At which pressure does the density of K6Si2O7 (P2_1/c) come to 2.90 g/cm³, within 0.03 g/cm³? Calculations with MACE-MPA-0 in MACE answer this. Runs are available only at the following settings: 0, 4, 8 and 16 GPa.

Starting at 0 GPa, the calculation gives 2.51 g/cm³. The value so far is too low. Since pressure raises the density, the next setting to try is 4 GPa, and it gives 2.73 g/cm³. Drawing a straight line through the last two results puts the target near 7.1 GPa. The closest setting on offer is 8 GPa, and it gives 2.89 g/cm³. That falls within the tolerance, which completes the search in three runs.